Target: a strain normal to the plane of -1.60 % for W (bcc), within 0.20 %. Variable: biaxial strain in the (111) plane. Method: LDA in VASP 6.6.1. The settings at which a run can be performed are -2, -1, +1 and +2 %, and no intermediate values are available.

The first run, at -2 %, gives 1.95 %. So far the result is too high. It is known that a crystal that is stretched in a plane usually gets thinner across it. The next setting is therefore -1 %, and it yields 0.97 %. A straight line through the last two runs reaches the target at about +1.6 %. The nearest available setting is +2 %, which gives -1.67 %. The result matches -1.60 % within the tolerance. The search ends here.

The table below lists all runs described above in the order in which they were carried out.

\begin{tabular}{lr}
\hline
strain (\%) & normal strain (\%) \\
\hline
-2 & 1.95 \\
-1 & 0.97 \\
2 & -1.67 \\
\hline
\end{tabular}